The target is a volume per atom of 14.4 Å³, with a tolerance of 0.4 Å³. We compute candidates from 15 crystals that contain terbium one after the other, using PBE in VASP. Each candidate comes with a known mean atomic mass, as listed here:

| candidate | mean atomic mass (u) |
|---|---|
| Tb2MnGe2 (C2/m) | 103.6 |
| TbAl8Co4 (I4/mmm) | 47.0 |
| Tb4Mn5Co3 (P6_3/mmc) | 90.6 |
| TbNi4B (P6/mmm) | 67.4 |
| Tb10Mn6AlIn3 (R3) | 114.5 |
| Tb3Ga2Ni6 (Im-3m) | 88.0 |
| Tb3Co2Si3 (Cmcm) | 84.9 |
| Sm2TbMn2Ge3 (Cmcm) | 98.4 |
| Tb3Co2Ge3 (Cmcm) | 101.6 |
| TbAl9Ni3 (R32) | 44.4 |
| TbIn4Fe6Si2 (P6/mmm) | 77.6 |
| TbCoIrP2 (P3_221) | 94.4 |
| TbCrC4 (Pbam) | 43.2 |
| Tb2VB4 (Ibam) | 58.9 |
| TbNi4Si (Cmmm) | 70.3 |

For crystals that contain terbium, earlier results link a higher mean atomic mass with a larger volume per atom in most cases. The next choice relies on this.

The search opens with TbCoIrP2. Its volume per atom is 16.5 Å³. Too high. Next comes Tb3Co2Si3, with a lower mean atomic mass of 84.9 u. We obtain 18.4 Å³. For Tb3Co2Si3 the value moves the wrong way. The mean atomic mass guides the search only in part, and we continue. To lower the result, we pick Tb2VB4, whose mean atomic mass is lower at 58.9 u. The calculation gives 15.7 Å³. From a linear estimate through the last two points, the target lies at a mean atomic mass of about 46.4 u. TbAl8Co4, at 47.0 u, comes closest and returns 14.3 Å³. This crystal is the one the search looks for, and the search ends after four runs.